Tuning the volume per atom of ThOs2Si2 (I4/mmm) through the strain along [001] under uniaxial stress

This study searches for the strain along [001] under uniaxial stress that brings the volume per atom of ThOs2Si2 (I4/mmm) to 17.660 Å³, to within 0.020 Å³, using r2SCAN calculations in the unnamed plane-wave code. Only the settings -1.5, 0, +1.5 and +3 % were available for the runs.

Starting from +1.5 %, the first result is 17.545 Å³. At this point the result is too low. It is known that stretching a crystal usually gives it more volume. This points the search toward +3 %, where the value is 17.670 Å³. At +3 %, the calculation gives 17.670 Å³, which meets the target of 17.660 Å³. In total, two runs were needed.